Among 10 crystals that contain carbon, we look for an elastic constant C12 of 173 GPa, within 5 GPa. Calculations with PET-MAD-S 1.6 in UPET 0.3.1 test the candidates one after another. The volume per atom of every candidate is known from earlier calculations. Here they are.

```
candidate,volume per atom (Å³)
Ge4Sn2Pb3C (R3m),28.190
AlW6SiC4 (P-6m2),12.120
Ta3V7C6 (P-62m),10.420
NbSiC (P4/nmm),12.004
HfTi3C4 (P4/mmm),10.846
SiC (P6_3mc),10.357
Ge4SnC (P3m1),21.019
Na6CS (P-6m2),20.960
Si4Ge2SnC3 (R3m),15.385
Al7CCl12 (R-3),21.339
```

Earlier results for crystals that contain carbon show a trend. Those with a larger volume per atom mostly have a lower elastic constant C12. This guides the choice. We start with Ge4Sn2Pb3C. The result is 38 GPa. That is too low. So a crystal with a smaller volume per atom comes next: AlW6SiC4, whose volume per atom is 12.120 Å³. It gives 157 GPa. Below target, so the search turns to a smaller volume per atom. Ta3V7C6 has 10.420 Å³ and gives 170 GPa. That is close enough to 173 GPa. The search ends after three runs.